Finding the biaxial strain in the (001) plane at which SrNbO3 (cubic perovskite) reaches a wanted volume per atom

Using VASP with PBE, we search for the biaxial strain in the (001) plane at which the volume per atom of SrNbO3 (cubic perovskite) equals 13.58 Å³, allowing 0.02 Å³. Runs can be performed at -1, -0.5, 0, +0.5 and +1 %, but not at any intermediate setting.

We start at 0 %, which gives 13.40 Å³. The result so far is too low. Since stretching a crystal usually gives it more volume, we move to +1 %, which gives 13.59 Å³. This lies within the tolerance, which completes the search.